# Selection of a crystal with a given volume per atom from a set of crystals with the zinc-blende structure

A volume per atom of 29.545 Å³, within 0.800 Å³, is sought among 12 crystals with the zinc-blende structure. For this purpose, the candidates are calculated individually with UPET at the PET-MAD-S 1.6+D3(BJ) level.

Known values of the mean atomic mass are collected for every candidate in the table below.

| candidate | mean atomic mass (u) |
|---|---|
| BeTe | 68 |
| CdS | 72 |
| AgBr | 94 |
| GeC | 42 |
| CuI | 95 |
| AlAs | 51 |
| BAs | 43 |
| AgI | 117 |
| BeS | 21 |
| GaP | 50 |
| CdTe | 120 |
| AlSb | 74 |

Candidates were chosen with reference to earlier results for crystals with the zinc-blende structure, which show that a higher mean atomic mass mostly goes with a larger volume per atom.

The first candidate is GaP, for which a volume per atom of 19.915 Å³ is obtained. With the result below the target, AgBr is selected next for its higher mean atomic mass of 94 u. This yields 29.816 Å³. As this value lies within the tolerance of the target, the search among the crystals was concluded with this candidate.